Which biaxial strain in the (0001) plane gives GeTe (R3m) a volume per atom of 28.29 Å³, to a tolerance of 0.03 Å³? Runs with PBE in GPAW 26.7.0 settle the question. The settings open to calculation are restricted to 0, +0.75, +1.5 and +2.25 %.

The first calculation, at 0 %, yields 27.86 Å³. The search has so far produced a value that is too low. Because stretching a crystal usually gives it more volume, it proceeds to +0.75 %, where the result is 28.08 Å³.

Linear estimation from the last two runs suggests +1.47 %. Taking the nearest available setting, +1.5 %, one obtains 28.30 Å³. That result lies within the tolerance, and the search is complete.

The complete sequence of runs is tabulated below.

| strain (%) | volume per atom (Å³) |
|---|---|
| 0 | 27.86 |
| 0.75 | 28.08 |
| 1.5 | 28.30 |